### Which of the crystals that contain rubidium has the wanted transverse speed of sound?

Which of 12 crystals that contain rubidium has a transverse speed of sound of 1.90 km/s, within 0.03 km/s? To answer this, we calculate the transverse speed of sound with PET-OMAD-S in UPET 0.3.1, one candidate at a time. The following table lists the candidates together with their mean atomic mass, which is already known.

```
candidate          mean atomic mass (u)
Rb2PtCl4 (P4/mmm)                 72.55
RbCu4S3 (P4/mmm)                  54.48
RbKF2 (P4/mmm)                    40.64
RbAg3Br4 (Pm-3m)                  91.09
RbCl (rock salt)                  60.46
RbAu3Se2 (P-3m1)                 139.05
Rb3As (P6_3/mmc)                  82.83
Rb3NaBr4 (Pm-3m)                  74.88
RbKCl2 (P4/mmm)                   48.87
Rb3KI4 (Pm-3m)                   100.39
RbKBr2 (P4/mmm)                   71.09
Rb6Te2Se (Immm)                   94.11
```

Earlier results for crystals that contain rubidium show that those with a higher mean atomic mass mostly have a lower transverse speed of sound, and this guides the choice of candidates. First we calculate Rb2PtCl4 and obtain 1.40 km/s. Below the target: a lower mean atomic mass is needed, and RbKF2, at 40.64 u, gives 2.20 km/s. Joining the last two results with a straight line points to a mean atomic mass near 52.61 u. The closest remaining candidate is RbCu4S3, at 54.48 u, which yields 1.89 km/s. Since the result lies within the tolerance of the target, this is the crystal we were searching for.